Search for a target ionisation energy among films that contain indium

Which of 16 films that contain indium has an ionisation energy of 5.64 eV, within 0.10 eV? Candidates are calculated one at a time with HSE06@PBE in GPAW. Structural relaxation had been carried out beforehand with r2SCAN. Values of the band gap from earlier calculations are available for the candidates and are summarised below.

```
candidate         crystal structure    film  band gap (eV)
Ga3InAs2P2(010)                  Cm  10.0 Å            1.5
InCl(001)                      Cmcm  20.3 Å            2.1
Al2InSb3(010)                  Imm2  20.2 Å            1.2
InTlTe2(100)                 I4/mcm  12.6 Å            1.3
In2O3(100)                     C2/m  17.4 Å            2.1
InAlN2(11-20)                   R3m   6.6 Å            2.0
In2AsP(11-20)                   R3m   8.5 Å            1.6
GaInO3(11-20)                   R3c   7.9 Å            2.8
GaIn3P4(010)                     Cm   8.1 Å            2.2
MgHfIn2O6(11-20)              P-3m1   7.0 Å            3.4
Al2InP3(100)                   Imm2   4.0 Å            3.0
AlInO3(11-20)                   R3c   7.7 Å            3.3
In3AsP2(010)                   Imm2  18.9 Å            1.2
InP(11-20)                 wurtzite   6.2 Å            1.9
Ga4InP5(010)                     Cm   5.8 Å            1.1
LiInO2(110)                I4_1/amd   6.1 Å            3.1
```

Among films that contain indium, a larger band gap has mostly gone together with a higher ionisation energy in earlier results, and the choice was made accordingly.

MgHfIn2O6(11-20) is calculated first. Its ionisation energy is 7.05 eV. The value is above the target, and GaIn3P4(010), with a smaller band gap of 2.2 eV, is tried next. It gives 5.79 eV. Since the value is too high, the next candidate should have a smaller band gap. In2O3(100) (2.1 eV) is chosen and gives 7.44 eV. The rule of thumb fails for In2O3(100), whose result is further from the target. So the band gap is not the only relevant quantity. Since the value is too high, the next candidate should have a smaller band gap. Al2InSb3(010) (1.2 eV) is chosen and gives 4.99 eV. A straight line through the last two results puts the target at a band gap of about 1.4 eV. Of the candidates left, InTlTe2(100) comes nearest, with 1.3 eV, and it gives 5.66 eV. The result matches the target of 5.64 eV, so this is the crystal sought. The search took five runs.